We now ask at which biaxial strain in the (10-10) plane the density of Ga2In2As3P (P3m1) reaches 5.11 g/cm³, to within 0.01 g/cm³, and we answer this with calculations using PBEsol in VASP. Here the choice is limited: a run can be performed at 0, +1, +2 and +3 %, and at no other setting.

The search opens with a run at 0 %, which gives 5.24 g/cm³.

To correct a value that is too high, we use the fact that stretching a crystal usually lowers its density. It points to +2 % as the next setting, for which we find 5.11 g/cm³.

Since this is within the tolerance of the target, the search ends at this point.